**Finding a target electron affinity among films that contain indium**

Among 16 films that contain indium, we want one whose electron affinity is 4.691 eV, within 0.050 eV. The electron affinity comes from PBEsol calculations in GPAW, one crystal at a time. The table below shows the band gap for each candidate. These values come from earlier calculations.

| candidate | crystal structure | film | band gap (eV) |
|---|---|---|---|
| InN(11-20) | wurtzite | 7.1 Å | 0.543 |
| In3As2P(110) | C222_1 | 17.1 Å | 0.825 |
| InTlS2(11-20) | P6_3/mmc | 5.7 Å | 1.018 |
| InTe(010) | C2/m | 4.5 Å | 0.756 |
| In3AsP2(100) | I-4m2 | 6.3 Å | 0.408 |
| InAgSe2(110) | I-42d | 6.4 Å | 1.233 |
| In3SbAs2(11-20) | P3m1 | 4.4 Å | 1.336 |
| AlIn2SbAs2(11-20) | P3m1 | 8.7 Å | 0.958 |
| AlIn2As3(11-20) | P3m1 | 4.2 Å | 1.623 |
| GaInN2(11-20) | P3m1 | 8.4 Å | 0.770 |
| AlInAs2(11-20) | R3m | 6.2 Å | 0.363 |
| AlInTe3(0001) | R-3 | 19.5 Å | 0.153 |
| AlGaInAs3(11-20) | P3m1 | 6.2 Å | 0.289 |
| InTlSe2(101) | I4/mcm | 5.2 Å | 1.387 |
| In2SbP(11-20) | R3m | 6.6 Å | 0.264 |
| ZnInAgTe3(010) | Cm | 8.9 Å | 1.179 |

Which candidate comes next? For films that contain indium, earlier results help. A larger band gap there mostly means a smaller electron affinity.

1. The first candidate is InTe(010). The calculation gives 4.378 eV.
2. This falls short. We try In3AsP2(100), with a smaller band gap of 0.408 eV. It gives 4.662 eV.

The search ends here, after two runs. This is the crystal we looked for.